The target is a density of states near the Fermi level of 0.29 states/eV per atom, within 0.01 states/eV per atom, among 9 crystals that contain germanium. Each candidate is calculated in turn with LDA, using GPAW with local orbitals. All structures were first relaxed with rev-vdW-DF2. The table lists the candidates with their known mean atomic masses.

| candidate | structure | mean atomic mass (u) |
|---|---|---|
| GeSe2 | P6_3/mmc | 76.86 |
| ScGe2SbO5 | P3m1 | 43.55 |
| Ga2Ge2Te5 | P-3m1 | 102.52 |
| GaGe2SbTe5 | P3m1 | 108.30 |
| ScGe2AsO5 | P3m1 | 38.35 |
| ZnGeSeS | P-6m2 | 62.26 |
| Ge2SnPb2C | P3m1 | 115.06 |
| ScGaGe2Te5 | P3m1 | 99.77 |
| ScGe2BiO5 | P3m1 | 53.24 |

Within crystals that contain germanium, earlier results link a higher mean atomic mass to a higher density of states near the Fermi level in most cases, which guides the choice of candidates.

For Ge2SnPb2C, the first candidate, the calculation gives 0.40 states/eV per atom. Too high a value calls for a lower mean atomic mass. The candidate GeSe2, with 76.86 u, is calculated next and gives 0.53 states/eV per atom. The result for GeSe2 moved away from the target, against the rule of thumb, so the mean atomic mass is not all that counts. Since the result exceeds the target, ScGe2AsO5 follows, its mean atomic mass being lower at 38.35 u. The result is 0.30 states/eV per atom. This is the crystal the search was looking for, found after three runs.